The exercise asked which of 8 crystals with the antifluorite structure had a density of states near the Fermi level of 0.86 states/eV per atom, within 0.04 states/eV per atom. The density of states near the Fermi level was calculated with r2SCAN in VASP, one candidate at a time. Before these calculations, the crystal structures had been relaxed with PBEsol.

The known mean atomic mass of each candidate is given below.

| candidate | mean atomic mass (u) |
|---|---|
| In2Au | 142.20 |
| Ti2Ni | 51.48 |
| Si2Sn | 58.29 |
| Ti2Co | 51.56 |
| Ga2Au | 112.14 |
| Pd2Si | 80.31 |
| Ti2Ru | 65.60 |
| Zn2Pb | 112.65 |

For crystals with the antifluorite structure, earlier results indicated that a higher mean atomic mass mostly went with a lower density of states near the Fermi level. We used this to choose among the candidates.

1. A first run was made for Si2Sn, giving 0.54 states/eV per atom.
2. The last value fell short of the target, so Ti2Ni, with its lower mean atomic mass of 51.48 u, was calculated next, giving 1.59 states/eV per atom.
3. According to a straight line through the two latest points, the target corresponded to a mean atomic mass near 56.21 u. We chose Ti2Co, whose mean atomic mass of 51.56 u came closest, and obtained 0.89 states/eV per atom.

The value was close enough to 0.86 states/eV per atom, and the search stopped with this crystal.